### Bi2SeO2 (I4/mmm): mean nearest-neighbour distance against shear strain between [001] and [110]

Goal: the shear strain between [001] and [110] where Bi2SeO2 (I4/mmm)'s mean nearest-neighbour distance comes to 2.4577 Å, within 0.0030 Å. Calculations are done with PBE0 in the unnamed plane-wave code. We can run the calculation at 0, +1.5, +3 and +4.5 % only.

First run: +4.5 %. Result: 2.4510 Å. Run one used an end setting and came out too low. That leaves settings on one side only. Next is +3 %, which gives 2.4671 Å. The results for +3 % and +4.5 % bracket 2.4577 Å. Both miss the tolerance. We report +4.5 % as the closest, with 2.4510 Å. A straight line through the two results gives about +3.9 % for the target.